### The biaxial strain in the (010) plane at which BN (Fmm2) reaches a chosen mean nearest-neighbour distance

The question is which biaxial strain in the (010) plane gives BN (Fmm2) a mean nearest-neighbour distance of 1.4010 Å, to within 0.0040 Å, and it is answered by GFN1-xTB calculations in tblite. Here the available settings are -3, -1.5, 0, +1.5 and +3 %, and results exist for no others.

A first calculation at −1.5 % yields 1.4244 Å. We know that stretching a crystal usually moves its atoms apart. With the value so far too high, this tells us to continue with −3 %, and that run yields 1.4027 Å. Since this lies within the tolerance of the target value, we stop here, having made two runs in total.